Which of these 13 films that contain oxygen has an electron affinity of 1.329 eV, give or take 0.200 eV? One candidate at a time, PBEsol calculations in Quantum ESPRESSO 7.5 answer that. All calculations start from structures already relaxed with PBE. Earlier calculations give the band gap of every candidate, listed below.

```json
[
  {"candidate": "Zr2Ti2SeO7(100)", "crystal structure": "–", "film": "8 Å, Se at the surface", "band gap (eV)": 2.47},
  {"candidate": "ZrGeSeO3(001)", "crystal structure": "–", "film": "11 Å, Se at the surface", "band gap (eV)": 0.25},
  {"candidate": "ZnSnO3(10-11)", "crystal structure": "R-3", "film": "8.8 Å", "band gap (eV)": 1.18},
  {"candidate": "Y2O3(11-20)", "crystal structure": "P-3m1", "film": "3.7 Å", "band gap (eV)": 2.84},
  {"candidate": "Si2Ge3O10(001)", "crystal structure": "–", "film": "7 Å, Si at the surface", "band gap (eV)": 0.56},
  {"candidate": "Zr2HfO6(010)", "crystal structure": "–", "film": "8 Å, Hf at the surface", "band gap (eV)": 2.01},
  {"candidate": "Sr2SO(11-20)", "crystal structure": "R-3m", "film": "5.9 Å", "band gap (eV)": 1.48},
  {"candidate": "In2O3(0001)", "crystal structure": "R-3c", "film": "7.4 Å", "band gap (eV)": 1.46},
  {"candidate": "Li2O(111)", "crystal structure": "antifluorite", "film": "13.4 Å", "band gap (eV)": 2.99},
  {"candidate": "LaYO3(11-20)", "crystal structure": "P3m1", "film": "7.6 Å", "band gap (eV)": 2.88},
  {"candidate": "Hf2SO3(100)", "crystal structure": "–", "film": "10 Å, S at the surface", "band gap (eV)": 1.97},
  {"candidate": "LaNbSi2O8(100)", "crystal structure": "I-4m2", "film": "10.4 Å", "band gap (eV)": 2.38},
  {"candidate": "Zr2Ti2SO7(100)", "crystal structure": "–", "film": "8 Å, S at the surface", "band gap (eV)": 2.72}
]
```

For films that contain oxygen, earlier results suggest that a larger band gap usually comes with a smaller electron affinity, so the choice follows that trend. A first run on LaNbSi2O8(100) yields 4.569 eV. With the last result too high, Li2O(111) follows (band gap 2.99 eV, which is larger), and it gives 0.993 eV. The last two results, joined by a straight line, reach the target at a band gap of about 2.93 eV. So next is LaYO3(11-20), with 2.88 eV, giving 1.363 eV. This crystal matches 1.329 eV within tolerance, which ends the search.